# Which of the crystals of two elements came closest to the wanted density

In this example we had 14 crystals of two elements and wanted to find one with a density of 3.5 g/cm³, within 0.3 g/cm³. We calculated the density with PBE+D3(BJ) in VASP, one candidate at a time.

The mean atomic mass of each candidate was known beforehand and is listed below.

| candidate | mean atomic mass (u) |
|---|---|
| TaS2 (P6_3/mmc) | 82 |
| LiBr (rock salt) | 43 |
| BiF3 (Fm-3m) | 66 |
| SiC (P6_3mc) | 20 |
| RbAs2 (R-3m) | 78 |
| WSe2 (R3m) | 114 |
| BN (Fmm2) | 12 |
| NbTe2 (CdI2 type) | 116 |
| AlRu (CsCl type) | 64 |
| TiAs (P6_3/mmc) | 61 |
| NbTe2 (C2/m) | 116 |
| PtC2 (R-3m) | 73 |
| Be2C (antifluorite) | 10 |
| Bi7Sb (R3m) | 198 |

Among crystals of two elements, a higher mean atomic mass had mostly gone together with a higher density in earlier results. This pattern helped us decide which candidate to try.

The first candidate was RbAs2, and its density came out as 4.2 g/cm³.

The last value was too high, so we looked for a lower mean atomic mass. With 66 u, BiF3 fit, and it gave 9.3 g/cm³.

Against the rule of thumb, BiF3 took us further from the target. This showed that the mean atomic mass alone did not decide the result, and the search went on. Since the value was too high, the next candidate needed a lower mean atomic mass. We took Be2C (10 u), which gave 2.5 g/cm³.

We drew a straight line through the last two results. It reached the target at a mean atomic mass of about 18 u, so we took SiC, the closest remaining candidate at 20 u. It gave 3.2 g/cm³.

This crystal met the target of 3.5 g/cm³ within the tolerance, so we stopped.